A crystal with a set maximum zone-centre phonon frequency without LO shift among crystals of three elements

Search over 16 crystals of three elements. Target maximum zone-centre phonon frequency without LO shift: 708 cm⁻¹ within 20 cm⁻¹. Each candidate is a separate PET-OMAD-S calculation in UPET 0.3.1. The mean atomic mass is already known for every candidate:

```json
[
  {"candidate": "AlIn2Sb3", "structure": "Imm2", "mean atomic mass (u)": 104},
  {"candidate": "KSnP", "structure": "P6_3/mmc", "mean atomic mass (u)": 63},
  {"candidate": "ZrHf4N5", "structure": "I4/m", "mean atomic mass (u)": 88},
  {"candidate": "Al2SbP", "structure": "P3m1", "mean atomic mass (u)": 52},
  {"candidate": "Nb3AsP2", "structure": "Cm", "mean atomic mass (u)": 69},
  {"candidate": "CuAgN", "structure": "P-6m2", "mean atomic mass (u)": 62},
  {"candidate": "NbVSi", "structure": "P3m1", "mean atomic mass (u)": 57},
  {"candidate": "Hg3Te2Se", "structure": "P-3m1", "mean atomic mass (u)": 156},
  {"candidate": "TaNbAs2", "structure": "R-3m", "mean atomic mass (u)": 106},
  {"candidate": "Sr2ZrO4", "structure": "I4/mmm", "mean atomic mass (u)": 47},
  {"candidate": "V2SiC", "structure": "R-3m", "mean atomic mass (u)": 35},
  {"candidate": "Al2CuPt", "structure": "P-6m2", "mean atomic mass (u)": 78},
  {"candidate": "CaMg14Ta", "structure": "P-6m2", "mean atomic mass (u)": 35},
  {"candidate": "Ga3SbAs2", "structure": "P3m1", "mean atomic mass (u)": 80},
  {"candidate": "TiNb5N6", "structure": "Cmmm", "mean atomic mass (u)": 50},
  {"candidate": "KBrO3", "structure": "R3m", "mean atomic mass (u)": 33}
]
```

Known trend for crystals of three elements: as mean atomic mass rises, maximum zone-centre phonon frequency without LO shift mostly falls. The choice of candidates follows this.

The first candidate is Al2CuPt. Its maximum zone-centre phonon frequency without LO shift comes out as 343 cm⁻¹. The result is below the target. KBrO3 has a lower mean atomic mass (33 u) and is tried next. It gives 766 cm⁻¹. That is too high. Next comes a crystal with a higher mean atomic mass: Sr2ZrO4, at 47 u. It gives 588 cm⁻¹. Too low. So the next pick has a lower mean atomic mass. V2SiC, with 35 u, gives 720 cm⁻¹. This is the crystal the search was for. The search ends.